Here the question is at which biaxial strain in the (111) plane the volume per atom of MnGaNi2 (Heusler) comes to 13.245 Å³ (within 0.050 Å³). Calculations with MACE-MPA-0 in MACE provide the answer. Runs are available at 0, +1.5, +3 and +4.5 % and at no other settings.

Our first calculation was done at +1.5 %. It yields 12.601 Å³. The value so far is too low. Since stretching a crystal usually gives it more volume, the next run moved to +4.5 %, which gave 13.224 Å³. This meets the target of 13.245 Å³ within the tolerance, which concludes the search.